Finding the strain along [100] under uniaxial stress that gives Si5Sn3 (Cmm2) a chosen transverse strain

Using PBEsol in VASP, we determine the strain along [100] under uniaxial stress at which Si5Sn3 (Cmm2) attains a transverse strain of 0.21 %, to within 0.05 %. We compute this quantity only at -2, -1, +1 and +2 %.

We start at +2 % and obtain -0.47 %. Because a crystal that is stretched in one direction usually shrinks across it and the present value is too low, we choose +1 % as the next setting. It gives -0.24 %. Drawing a straight line through the two latest results places the target at about -1.0 %. At the nearest setting, -1 %, we find 0.24 %. This result lies within the tolerance, and the search ends.